**Search for the strain along [001] under uniaxial stress at which Si4Ge5Sn (I-4) reaches a given uniaxial stress**

Goal: a uniaxial stress of -0.738 GPa for Si4Ge5Sn (I-4), within 0.100 GPa, by varying the strain along [001] under uniaxial stress. All runs use PET-OMat-S in UPET 0.3.1. Only the settings -1.6, -0.8, +0.8 and +1.6 % are available for runs.

The search starts at +0.8 % with a result of 0.688 GPa.

So far the value is too high. Given that more stretching needs more tensile stress, -0.8 % is run next and produces -0.715 GPa.

That is close enough to -0.738 GPa, and no further runs are made.